We ask at which pressure the lattice parameter c of LaAlO3 (R-3c) reaches 13.047 Å, within 0.006 Å, and answer with PET-OMAD-S calculations in UPET. Runs are available at 0, 1.5, 3 and 4.5 GPa and at no other setting.

The first run, at 3 GPa, gives 13.062 Å. With the value too high, the study turns to the side that the physics favours, because pressure usually shortens the lattice parameters. It runs 4.5 GPa and obtains 13.030 Å. No available setting meets the tolerance. The neighbouring settings 3 GPa and 4.5 GPa bracket the target of 13.047 Å, yet both miss it. Of the two, 3 GPa comes closest at 13.062 Å. Linear interpolation places the target at about 3.7 GPa.